Finding the strain along [11-20] under uniaxial stress that gives ZrTiS4 (P3m1) the wanted maximum zone-centre phonon frequency without LO shift

Question: at which strain along [11-20] under uniaxial stress does ZrTiS4 (P3m1) reach a maximum zone-centre phonon frequency without LO shift of 377.59 cm⁻¹, to within 0.50 cm⁻¹? The answer comes from PET-MAD-S 1.6+D3(BJ) calculations run in UPET. We only have calculations at -1.5, -0.75, 0, +0.75 and +1.5 %, so those are the settings to choose from.

We start at 0 %, which gives 381.52 cm⁻¹. The target is lower than that, but one point isn't enough to know which way to go. A run at -0.75 % gives 384.20 cm⁻¹.

Drawing a straight line through the last two results puts the target near +1.10 %. The nearest setting we can use is +0.75 %, with a result of 378.84 cm⁻¹. The direction was right, the distance not yet. The next run, at +1.5 %, gives 376.16 cm⁻¹. Between the neighbouring settings +0.75 % and +1.5 % the result passes the target of 377.59 cm⁻¹, but both miss it by more than the tolerance. So no setting fits. The closest one is +0.75 %, with 378.84 cm⁻¹, and a straight line between the two results crosses the target at about +1.10 %.